The biaxial strain in the (0001) plane that gives GaPO4 (P3_121) a chosen minimum direct gap

For GaPO4 (P3_121), the minimum direct gap depends on biaxial strain in the (0001) plane. The aim is a value of 4.532 eV, within 0.004 eV. The calculations are done with PBE in VASP. The settings at which a calculation may be performed are restricted to -1.5, -0.75, 0, +0.75 and +1.5 %.

A first calculation at -1.5 % gives 4.561 eV. The first run used a setting at one end of the range. Its result was too high. Only settings on one side remain. The next run uses -0.75 %. It gives 4.543 eV. The last two runs give a straight line. That line hits the target at roughly -0.29 %. So the next run is at 0 %. It yields 4.523 eV. No setting meets the target of 4.532 eV. The target lies between the results for -0.75 % and 0 %. These two settings are neighbours. Neither result is within the tolerance. The closest is 0 %, at 4.523 eV. A straight line between the two results reaches 4.532 eV at about -0.34 %.